**A target effective electron mass among crystals that contain cadmium**

Which of 11 crystals that contain cadmium has an effective electron mass of 0.675 mₑ, within 0.020 mₑ? To answer this, candidates are calculated one after another with GLLB-SC in GPAW. All structures used here had first been relaxed with PBE.

Values of band gap from earlier calculations are collected for all candidates in the following table.

```
candidate	band gap (eV)
Zn3CdSe4 (Pmm2)	1.76
ZnCdHgTe3 (Cm)	0.55
MgZn2CdSe4 (P-42m)	2.38
MgBeCd2Te4 (Cm)	2.27
CaCdF4 (Pmmn)	7.68
KCdCO3F (P-6m2)	4.18
ZnBeCdS3 (P3m1)	3.15
Zn3CdO4 (Cm)	1.66
Zn3CdS4 (P3m1)	2.80
ZnCdTe2 (R3m)	1.19
MgCd2HgSe4 (Pmm2)	1.30
```

The next candidate was chosen using a trend from earlier results for crystals that contain cadmium: a larger band gap mostly goes with a larger effective electron mass.

Starting with Zn3CdO4, the calculated effective electron mass is 0.197 mₑ.

Since the value is too low, the next candidate is CaCdF4, with a larger band gap of 7.68 eV. Its result is 0.688 mₑ.

This crystal meets the target within the tolerance, which ended the search after two runs.